We now ask which of 13 crystals of three elements has a maximum zone-centre phonon frequency without LO shift of 328.15 cm⁻¹, within 30.00 cm⁻¹. The maximum zone-centre phonon frequency without LO shift is calculated with SevenNet-0 in SevenNet 0.13.0, one candidate at a time.

Below, the candidates are listed with their mean atomic mass, which we know beforehand.

\begin{tabular}{lrr}
\hline
candidate & structure & mean atomic mass (u) \\
\hline
SrTaO3 & I4/mcm & 63 \\
Sc4AgPb & P-6m2 & 82 \\
LuNbO4 & P-4m2 & 55 \\
MgCdSi & I-4m2 & 55 \\
Pt8Si7Ge & Cm & 114 \\
Al4GaN5 & C2/m & 25 \\
TiGe2O6 & C222 & 32 \\
Co2RhMo & P3m1 & 79 \\
Ca3Ta2O8 & R-3m & 47 \\
MoSiGe & Cmcm & 66 \\
Ta2PdO6 & P-42\_1m & 63 \\
GaIn2As3 & Imm2 & 87 \\
TiZn2Co & P4/mmm & 59 \\
\hline
\end{tabular}

Among crystals of three elements, a higher mean atomic mass has mostly gone together with a lower maximum zone-centre phonon frequency without LO shift in earlier results. This helps us decide which candidate to try next.

The first candidate is Ta2PdO6, and its maximum zone-centre phonon frequency without LO shift comes out as 861.69 cm⁻¹.

That lies above the target, so we look for a higher mean atomic mass. The choice is GaIn2As3, whose mean atomic mass is 87 u, and the result is 212.79 cm⁻¹.

From a linear estimate based on the last two runs, the target should lie at a mean atomic mass near 83 u. The closest candidate left is Sc4AgPb, with 82 u. Its result is 216.78 cm⁻¹.

Since the value is too low, the next candidate should have a lower mean atomic mass. We take Co2RhMo, with 79 u, which gives 246.51 cm⁻¹.

The result is below the target. We therefore choose a candidate with a lower mean atomic mass, namely MoSiGe at 66 u, and obtain 330.02 cm⁻¹.

With this, the target of 328.15 cm⁻¹ is met, and the search among the crystals ends.